The question addressed here is what biaxial strain in the (001) plane gives TiO2 (I4_1/amd) a band gap of 1.93 eV, within 0.01 eV. It is answered by a sequence of PBEsol calculations in the unnamed code. Calculations are available only at the following settings: 0, +1, +2 and +3 %.

Starting at 0 %, the value obtained is 2.11 eV. At the extreme setting used first, the value was too high. This leaves only the settings on one side to be tried. The run at +2 % gives 1.93 eV. This lies within the tolerance around the target of 1.93 eV, and the search ends after two runs.